Which of 9 crystals of space group I4/mmm has a density of states near the Fermi level of 0.251 states/eV per atom, within 0.009 states/eV per atom? We calculated the density of states near the Fermi level for one candidate at a time with vdW-DF-cx in VASP 6.6.1.

For each candidate, the volume per atom from earlier calculations is as follows:

| candidate | volume per atom (Å³) |
|---|---|
| Cu3Si | 11.680 |
| BaMn2In2 | 25.020 |
| Cu3Ge | 12.387 |
| BaMn2Pb2 | 26.186 |
| Cu3Sn | 13.970 |
| BaMn2Sn2 | 24.512 |
| ScCu3 | 13.788 |
| BaPt2B2 | 17.235 |
| BaIr2B2 | 17.326 |

Among earlier results for crystals of space group I4/mmm, those with a larger volume per atom mostly have a higher density of states near the Fermi level, which guides the choice here.

The first candidate is BaPt2B2, with a density of states near the Fermi level of 0.271 states/eV per atom.

The result is above the target, so we moved to Cu3Sn, whose volume per atom is smaller at 13.970 Å³. It gives 0.243 states/eV per atom.

This meets the target of 0.251 states/eV per atom, so it is the crystal in question.